The aim is to identify, among 8 crystals that contain germanium, one with an isotopically pure lattice thermal conductivity at 300 K of 51.19 W/(m K) (within 1.00 W/(m K)), calculating candidates one after another with PET-OMat-S+D3(BJ) in UPET.

Listed below is the transverse speed of sound for each candidate, as known from earlier calculations.

```
candidate              transverse speed of sound (km/s)
Ca6GeO8 (Fm-3m)                                     4.5
SiGeO4 (Cmmm)                                       5.3
LiGeBS4 (I-4)                                       2.9
LiGeBSe4 (I-4)                                      1.9
Cu2HgGeTe4 (I-42m)                                  1.6
MgCu2GeTe4 (I-42m)                                  1.8
TiPdGe (half-Heusler)                               2.7
Sr6GeO8 (Fm-3m)                                     3.4
```

Since, for crystals that contain germanium, a higher transverse speed of sound has mostly been found together with a higher isotopically pure lattice thermal conductivity at 300 K, this trend served as a guide for the choice.

1. To begin, Sr6GeO8 is taken, giving an isotopically pure lattice thermal conductivity at 300 K of 4.47 W/(m K).
2. Since the value is below the target, the next choice is SiGeO4, whose transverse speed of sound is higher at 5.3 km/s. The result is 51.20 W/(m K).

This matches 51.19 W/(m K) within the tolerance, and the search ends with this crystal.